Adjusting the shear strain between [001] and [110] to reach a wanted minimum direct gap in Mg3ZnO4 (Pm-3m)

The task is to find the shear strain between [001] and [110] that brings the minimum direct gap of Mg3ZnO4 (Pm-3m) to 4.261 eV, within 0.005 eV. Each run is a calculation with r2SCAN in the unnamed code. The calculations are limited to the settings 0, +0.75, +1.5 and +2.25 %.

The first run is at 0 %. It gives 4.289 eV. The first setting lies at the end of the range. Its value is too high. So the search continues on the one side that is left, with +0.75 %. This gives 4.260 eV. The value matches the target within the tolerance. The search is complete after two runs.